The strain along [111] under uniaxial stress is sought at which Mg2CdAg (Heusler) has a transverse strain of -0.332 % within 0.040 %. Each run is a PBEsol calculation in VASP. The accessible settings are limited to -2, -1, +1 and +2 %.

Starting at +1 % gives -0.183 %. The current value is too high. It is known that a crystal that is stretched in one direction usually shrinks across it, so the search moves to +2 % and obtains -0.347 %. This meets the target within the tolerance, and no further runs are needed.